### Search over pressure for a target mean nearest-neighbour distance of InAlN2 (R3m)

Which pressure gives InAlN2 (R3m) a mean nearest-neighbour distance of 1.955 Å, to within 0.001 Å? This is determined by calculations with PET-OMat-S in UPET. The choice of setting is restricted to 0, 1.5, 3 and 6 GPa.

The search begins at 1.5 GPa, which gives 1.960 Å. The result so far is too high, and pressure usually brings the atoms closer together. This points to 6 GPa. Result: 1.944 Å. A linear estimate from the last two runs puts the target near 2.9 GPa. The next run is at 3 GPa, the closest setting available, and gives 1.954 Å. This is within the tolerance, and the search ends after three runs.